### Search over share of In replaced by Al for a chosen mean nearest-neighbour distance of In2O3 (C2/m)

Which share of In replaced by Al brings the mean nearest-neighbour distance of In2O3 (C2/m) to 1.783 Å, give or take 0.010 Å? The answer comes from r2SCAN calculations in VASP. At present, the runs are limited to 0, 25, 50, 75 and 100 %.

A first calculation at 0 % yields 2.090 Å. Starting from an end of the range produced a value that was too high, so all remaining candidates lie on one side. Next in line is 50 %, with a result of 1.837 Å. Since the direction was right but the step too small, 75 % comes next, with 1.816 Å. The last step went the right way but not far enough, so the next run goes further, to 100 %. It gives 1.785 Å. With 1.785 Å at 100 %, the target of 1.783 Å is met, and the search ends after four runs.